The question addressed here is which biaxial strain in the (001) plane gives LiYO2 (P2_1/c) a density of 4.091 g/cm³, to within 0.010 g/cm³. Runs are carried out with PET-OMat-S in UPET 0.3.1. Runs may be carried out at -2.4, -1.2, 0, +1.2 and +2.4 %, and at no other settings.

Run one is made at 0 % and gives 4.035 g/cm³.

The value so far is too low. Since stretching a crystal usually lowers its density, the next setting lies on the side this indicates, and −1.2 % gives 4.089 g/cm³. The target is reached to within tolerance, and the search ends.